Task for Ta2O5 (Pmmn): tune the strain along [100] under uniaxial stress until the volume per atom hits 13.762 Å³, within 0.006 Å³. All runs use PBEsol in VASP 6.6.1. The setup allows runs at -1, -0.5, 0, +0.5 and +1 % and at no other settings.

We begin with 0 %, which yields 13.822 Å³.

The current value is too high. Because stretching a crystal usually gives it more volume, the search continues with -1 % and gets 13.766 Å³. The value is close enough to 13.762 Å³, so the search closes after two runs.